Calculations with PBEsol in GPAW were used to find the thickness of a film with (001) faces at which the mean nearest-neighbour distance of Ir (fcc) came to 2.6692 Å, to within 0.0040 Å. Runs were available for 3.8, 9.6, 15.3 and 21.1 Å, and only for these.

At 3.8 Å, the starting point, the result was 2.5774 Å.

Next came 9.6 Å, which gave 2.6472 Å. It was chosen because the first run, made at an extreme setting, had given a value that was too low, leaving settings on one side only.

The direction was right but the target was not yet reached, so a run at 15.3 Å followed, giving 2.6709 Å.

Since this met the target within the tolerance, the search was complete after three runs.